At which biaxial strain in the (0001) plane does the volume per atom of MgCdSn2O6 (R3) come to 12.447 Å³, within 0.030 Å³? The following runs with SevenNet-l3i5 in SevenNet settle this. Only the settings -2, -1, 0, +1 and +2 % can be used for runs.

The search begins with a run at +2 %, which gives 12.895 Å³.

The current value is too high. Since stretching a crystal usually gives it more volume, the next setting has to lie on the side that corrects this, which is 0 %. It gives 12.598 Å³.

Fitting a straight line to the last two runs places the target at about −1.0 %. We take −1 %, the nearest available setting, which yields 12.456 Å³.

This meets the target within the tolerance, and the search is complete after three runs.

The table below lists every run described above, in the order in which it was made.

```
strain (%)  volume per atom (Å³)
2                         12.895
0                         12.598
−1                        12.456
```